Finding the share of K replaced by Na that gives K2Te (antifluorite) a wanted density

At which share of K replaced by Na does the density of K2Te (antifluorite) reach 2.91 g/cm³, within 0.02 g/cm³? To answer this, calculations with PBE in Quantum ESPRESSO are run at several settings. A run is possible at each of 0, 25, 50, 75 and 100 %, and these are the only settings we can use.

Starting at 25 %, we obtain 2.55 g/cm³. The result is too low, but a single run leaves the direction open. A second calculation at 0 % gives 2.48 g/cm³. The direction proved wrong, so we go to the other side, to 50 %, where the result is 2.64 g/cm³. The last step went the right way but not far enough, so the next run is at 75 %, further on. It gives 2.77 g/cm³. The previous step moved toward the target without reaching it. We therefore continue to 100 %, where the result is 2.92 g/cm³. This meets the target of 2.91 g/cm³ within the tolerance, and so the search is finished. If we interpolate between the calculated points, the value of exactly 2.91 g/cm³ corresponds to roughly 98.3 %.